# The biaxial strain in the (0001) plane required for a chosen density in MnSnO3 (R-3)

We wish to determine the biaxial strain in the (0001) plane for which MnSnO3 (R-3) has a density of 5.939 g/cm³, allowing a tolerance of 0.007 g/cm³. Each trial is a calculation with SevenNet-l3i5, carried out in SevenNet. Calculations are available only at the following settings: -2.25, -1.5, -0.75 and 0 %.

The calculation at −2.25 %, our starting point, gives 5.986 g/cm³. As the value found so far is too high and stretching a crystal usually lowers its density, the search continues with −0.75 %. The result at this setting is 5.898 g/cm³. Drawing a straight line through the two most recent points, we expect the target at roughly −1.45 %. The closest setting we can use is −1.5 %. It gives 5.942 g/cm³. The result therefore meets the target within the tolerance. In total, three runs were needed.